Searching films with (110) faces for a target electron affinity

The search covers 10 films with (110) faces. The goal is an electron affinity of 0.8 eV within 0.1 eV, calculated for each candidate in turn with WC in PySCF. The crystal structures were relaxed with PBEsol before these calculations.

For each candidate we already know the band gap from previous calculations, as the table shows.

| candidate | crystal structure | film | band gap (eV) |
|---|---|---|---|
| CsCl(110) | CsCl type | 17.3 Å | 4.6 |
| SiGe(110) | zinc blende | 7.9 Å, H-capped | 1.1 |
| CsKSe(110) | half-Heusler | 5.7 Å | 1.7 |
| Cu5I2Cl3(110) | – | 9 Å, I at the surface | 0.8 |
| CuCl(110) | – | 9 Å, Cl at the surface | 1.1 |
| Hg3SeS2(110) | – | 12 Å, Se at the surface | 0.4 |
| AlCuTe2(110) | I-42d | 4.2 Å | 1.7 |
| Pb5TeSe4(110) | C2/m | 8.2 Å | 0.9 |
| HgS(110) | – | 12 Å, S at the surface | 0.5 |
| Rb2IBr(110) | P4/mmm | 17.7 Å | 4.0 |

The choice follows a trend from earlier results for films with (110) faces. Where the band gap is larger, the electron affinity is mostly smaller.

First you compute AlCuTe2(110) and get 3.4 eV. Since the value exceeds the target, Rb2IBr(110) comes next, with a larger band gap of 4.0 eV. It gives 1.7 eV. That is too high, so the next candidate has a larger band gap: CsCl(110), with 4.6 eV. It gives 0.8 eV. The value is close enough to 0.8 eV, so this crystal is the answer.